At which pressure does the band gap of BaO (rock salt) come to 1.85 eV, within 0.01 eV? Calculations with PBEsol, carried out in GPAW, are used to answer this. The settings for which runs can be made are limited to 0, 1, 2 and 4 GPa. Values between or beyond these cannot be calculated.

At 1 GPa, the first calculation yields 1.81 eV. The result lies below the target, and one run alone does not indicate the direction of change. A second run at 2 GPa gives 1.76 eV. A linear estimate from the last two results places the target at about 0.2 GPa. The closest setting available, 0 GPa, gives 1.85 eV. This lies within the tolerance of the target value, and no further runs are needed.